We look among 11 crystals of space group P6_3/mmc for one with a mean nearest-neighbour distance of 2.815 Å, to within 0.020 Å. Each candidate is calculated separately with PBE in Quantum ESPRESSO.

The candidates and their known mean atomic mass are listed below.

```
candidate  mean atomic mass (u)
CoSi                       43.5
LuN                        94.5
InNiAu                    123.5
Ta2Sn                     160.2
YAgO2                      57.2
Li2Sn                      44.2
TaSn                      149.8
Zr4AlN3                    54.2
Zr2AlC                     55.4
Ba3BiN                    127.0
Hf4AlC3                    97.1
```

For crystals of space group P6_3/mmc, previous results indicate that the mean nearest-neighbour distance mostly rises with the mean atomic mass: a higher mean atomic mass tends to mean a larger mean nearest-neighbour distance. The choice of candidate follows this trend. Starting with InNiAu, we obtain 2.714 Å. To bring the value up toward the target, we try a higher mean atomic mass. TaSn, at 149.8 u, gives 2.663 Å. TaSn went the wrong way, contrary to the rule of thumb. Clearly the mean atomic mass does not decide everything here, and we carry on. To bring the value up toward the target, we try a higher mean atomic mass. Ta2Sn, at 160.2 u, gives 2.808 Å. This crystal falls within the tolerance of the target, so the search ends with it.